### Crystals of two elements: screening by minimum direct gap

The aim is to find which of 10 crystals of two elements has a minimum direct gap of 0.731 eV, within 0.080 eV. The minimum direct gap is calculated for one candidate at a time with optB88-vdW in SIESTA. The following table gives the known mean atomic mass of every candidate.

```
candidate    structure  mean atomic mass (u)
SnC           wurtzite                  65.4
BN                Fmm2                  12.4
FeSi             P2_13                  42.0
SnS               Cmcm                  75.4
PbO        zinc blende                 111.6
ZnO        zinc blende                  40.7
TiO2              Pbcn                  26.6
SnC        zinc blende                  65.4
SiS2                Cc                  30.7
PbO               Pbcm                 111.6
```

In selecting candidates, use was made of the observation that crystals of two elements with a higher mean atomic mass mostly have a smaller minimum direct gap, according to earlier results.

The first candidate is TiO2, with a calculated minimum direct gap of 2.637 eV.

Since the result is too high, SnS is chosen next for its higher mean atomic mass of 75.4 u. Its calculated value is 0.734 eV.

Its value lies within the tolerance, and it is thus the crystal sought.